We search 10 crystals of space group P-3m1 for one with a formation energy of -1.96 eV/atom, within 0.05 eV/atom, and calculate the formation energy with PBE+D3(BJ) in VASP for one candidate at a time.

The table shows the mean nearest-neighbour distance of every candidate, taken from earlier calculations.

| candidate | mean nearest-neighbour distance (Å) |
|---|---|
| TiSn3Se6S2 | 2.6473 |
| Na2ZnSiSe4 | 2.5840 |
| Cd2Sb2Te5 | 3.0031 |
| HfTiSe4 | 2.6073 |
| SnBi2Sb2Te7 | 3.0740 |
| Li2Ag4O3 | 2.1722 |
| Ga2SeS2 | 2.3181 |
| Ga2CdGeO6 | 1.9281 |
| NaTi3Se6 | 2.5849 |
| CaH2O2 | 1.2524 |

The choice follows a trend from earlier results for crystals of space group P-3m1: where the mean nearest-neighbour distance is larger, the formation energy is mostly higher.

First we calculate Na2ZnSiSe4 and obtain -0.34 eV/atom.

The last value lies above the target, so the next candidate needs a smaller mean nearest-neighbour distance. We choose CaH2O2 (1.2524 Å), which gives -1.96 eV/atom.

This crystal meets the criterion, and the search closes.